At what biaxial strain in the (001) plane does the volume per atom of Cr3Rh (Pm-3n) reach 11.820 Å³, to within 0.020 Å³? We answer this with calculations using HSE06 in the unnamed code. The calculations can be carried out only at the following settings: -1, -0.5, 0, +0.5 and +1 %.

A first calculation at 0 % yields 11.906 Å³. It is known that stretching a crystal usually gives it more volume. With the present result too high, that points us towards -1 %, and the calculation there gives 11.740 Å³. The straight line through the last pair of points crosses the target at about -0.52 %, so the next run is at -0.5 %, the nearest setting. It yields 11.823 Å³. We are within the tolerance, so the search is complete.